**Finding the thickness of a film with (010) faces that gives Cd4Te3Se (Cm) its target minimum direct gap**

The question for Cd4Te3Se (Cm) is at which thickness of a film with (010) faces its minimum direct gap reaches 2.36 eV, within 0.05 eV. We answer it with PBEsol calculations in GPAW 26.7.0. Structural relaxation was done separately and earlier, with PBE. The choice is restricted to the settings we can actually run, which are 4.6, 6.9, 9.2 and 11.5 Å.

At 6.9 Å, the first result is 1.70 eV. Since the result is too low and a single run gives no direction, we add a run at 11.5 Å, which gives 1.30 eV. Since the result moved the wrong way, we go to the other side, at 4.6 Å, and get 2.34 eV. The search ends here, since this is within the tolerance. Total: three runs.